Task: among 10 crystals of space group R-3, locate one whose longitudinal speed of sound lies within 0.2 km/s of 7.3 km/s. Each candidate gets its own PET-OMAD-S calculation in UPET. The table lists the mean nearest-neighbour distance of every candidate, taken from earlier calculations.

```
candidate   mean nearest-neighbour distance (Å)
LiTaO3                                     1.96
MgSnO3                                     2.04
La2ZnNiSe6                                 2.55
Sb3Se8                                     2.60
AlInS3                                     2.43
AlGaF6                                     1.82
La2ZnNiS6                                  2.41
MgGeO3                                     1.90
Si                                         2.36
MgSiO3                                     1.82
```

Among crystals of space group R-3, a larger mean nearest-neighbour distance mostly goes with a lower longitudinal speed of sound, according to earlier results. The search uses this to pick candidates.

Starting candidate MgSiO3. Result: 9.8 km/s. The result lies above the target. Next is Si, whose mean nearest-neighbour distance is larger (2.36 Å), and it yields 7.2 km/s. This crystal fits 7.3 km/s, so the search closes after two runs.